Finding the biaxial strain in the (001) plane that gives GaAlP2 (P-4m2) the wanted volume per atom

Here we search for the biaxial strain in the (001) plane that gives GaAlP2 (P-4m2) a volume per atom of 20.04 Å³, within 0.04 Å³. Each run is a calculation with PBEsol in Quantum ESPRESSO 7.5. The available settings are -2, -1, 0, +1 and +2 %, and runs can only be done at these values.

We start at -2 % and get 19.82 Å³. The value so far is too low. Since stretching a crystal usually gives it more volume, the next run uses 0 %, and it gives 20.26 Å³. A linear estimate based on the last two runs points to about -1.0 %. At -1 %, the nearest available setting, the result is 20.04 Å³. This result is within the tolerance, and we are done after three runs.